Out of 17 crystals that contain magnesium, we want the one with a transverse speed of sound of 3.696 km/s within 0.200 km/s. The transverse speed of sound comes from LDA calculations in VASP 6.6.1, done candidate by candidate.

The candidates and their known mean atomic mass are listed in the table below.

```
candidate,structure,mean atomic mass (u)
MgTiO3,R-3,24.0
MgNiSb,half-Heusler,68.3
MgTe,wurtzite,76.0
MgBe2P2,P-3m1,20.9
Mg2CdHg2Te5,I-4m2,120.0
MgZn2Se3,Imm2,65.3
Mg2CdHg2Se5,I-4m2,95.7
SrMgO2,R-3m,36.0
MgZn2CdO4,P3m1,41.4
Mg2Ni,I4/mcm,35.8
Mg4SiGe,P4/mmm,33.0
MgZn3Se4,Pm-3m,67.0
LiMg,CsCl type,15.6
MgH2,rutile,8.8
Mg6SiTe2C,Fm-3m,44.1
MgB2,P6/mmm,15.3
Mg2C,antifluorite,20.2
```

Earlier results for crystals that contain magnesium show that those with a higher mean atomic mass mostly have a lower transverse speed of sound. We use this to guide the choice among the candidates.

We begin with Mg6SiTe2C and obtain 3.151 km/s.

Since we fell short, we look for a lower mean atomic mass. Mg4SiGe, at 33.0 u, gives 4.142 km/s.

From the two latest results, a straight line gives a mean atomic mass of roughly 38.0 u. Among those left, SrMgO2 is nearest with 36.0 u, and its result is 3.700 km/s.

This is within the tolerance, so the search ends with this crystal after three runs.